### Selecting among crystals of two elements by transverse speed of sound

The task is to find which of 14 crystals of two elements has a transverse speed of sound of 1.44 km/s, within 0.10 km/s. The transverse speed of sound is computed with optB88-vdW in SIESTA 5.4.2, one candidate at a time.

We already have the mean atomic mass for all candidates, as listed here.

```
candidate           mean atomic mass (u)
AlF3 (R-3c)                         21.0
AlSb (zinc blende)                  74.4
LiMg (CsCl type)                    15.6
LaS (rock salt)                     85.5
SrO (zinc blende)                   51.8
Al3Rh (Cu3Au type)                  46.0
YS (rock salt)                      60.5
InP (zinc blende)                   72.9
AlCo (CsCl type)                    43.0
HgTe (P3_121)                      164.1
LaAg (CsCl type)                   123.4
ZrN (rock salt)                     52.6
ZrO2 (fluorite)                     41.1
CoIr (P4/mmm)                      125.6
```

For crystals of two elements, previous results indicate that the transverse speed of sound mostly falls as the mean atomic mass rises: a higher mean atomic mass tends to mean a lower transverse speed of sound. The choice of candidate follows this trend. Run 1: InP, giving 2.59 km/s. That is above the target, so the next candidate should have a higher mean atomic mass: LaAg, whose mean atomic mass is 123.4 u. It gives 1.53 km/s. This crystal falls within the tolerance of the target, so the search ends with it.